The question addressed here is at which strain along [100] under uniaxial stress the band gap of HgO (Pnma) comes to 1.289 eV, allowing a deviation of 0.007 eV. Calculations with r2SCAN+rVV10, run in VASP 6.6.1, are used to answer it. Calculations in this data set can be run only at -1.5, -0.75, 0, +0.75 and +1.5 %, and no intermediate settings are available.

The search begins at -1.5 %, where the result is 1.386 eV. The search began at one end of the settings, where the result turned out too high. Only one direction was left open after that, and the following run, at 0 %, gave 1.323 eV. From a straight line through the previous two points, the target should lie at about +0.81 %. The run at +0.75 %, the closest setting available, returns 1.290 eV. The result falls within the tolerance around the target 1.289 eV, which ended the search after three runs.